# Targeting a given lattice parameter c within crystals of space group P2_1/c

The question is which of 8 crystals of space group P2_1/c has a lattice parameter c of 6.427 Å, within 0.100 Å. The lattice parameter c is calculated with PBE+D3(BJ) in CP2K, one candidate at a time. The mean atomic mass of each candidate is already known and listed below.

```
candidate	mean atomic mass (u)
Ca2SiO4	24.61
K2Zn2O3	36.71
Ca2GeO4	30.97
P2S3	31.63
K2Cd2O3	50.14
P2Te3	88.95
P2Se3	59.77
AgF2	48.62
```

Earlier results for crystals of space group P2_1/c show that those with a higher mean atomic mass mostly have a smaller lattice parameter c, and this guides the choice of candidates.

For AgF2, the first candidate, the result is 5.899 Å. The next candidate, K2Zn2O3, has a lower mean atomic mass of 36.71 u, chosen because the last result was too low. Its result is 6.370 Å. The search therefore ends here, with this crystal as the one sought.